At which number of layers does the band gap of BiTeCl (P6_3mc) come to 1.79 eV, within 0.09 eV? We answer this with PBE+D3 calculations in VASP 6.6.1. Calculations are available only at 1, 2, 3 and 4 layers.

A first run at 2 layers returns 1.02 eV.

The value is too low. One run cannot indicate the direction, so we add a second run at 3 layers, which gives 0.29 eV.

The last step went the wrong way, so we try 1 layer on the other side. This gives 1.80 eV.

The target of 1.79 eV is thus met within the tolerance, and the search stops here.